Calculations with CP2K 2026.2 at the LDA level are employed to determine the biaxial strain in the (001) plane at which the density of NiSi2 (I4/mcm) equals 5.18 g/cm³ within 0.01 g/cm³. It should be kept in mind that the available settings are limited to 0, +0.8, +1.6 and +2.4 %.

The first run, at 0 %, gives 5.35 g/cm³. The result so far was too high, and since stretching a crystal usually lowers its density, the next run used +1.6 %, which gave 5.23 g/cm³. A straight line through the last two runs reaches the target at about +2.27 %, and the nearest available setting, +2.4 %, gives 5.17 g/cm³. With 5.17 g/cm³ at +2.4 %, the target of 5.18 g/cm³ is met after three runs.

For reference, the table below lists every run discussed so far, arranged in the sequence in which it was performed.

| strain (%) | density (g/cm³) |
|---|---|
| 0 | 5.35 |
| 1.6 | 5.23 |
| 2.4 | 5.17 |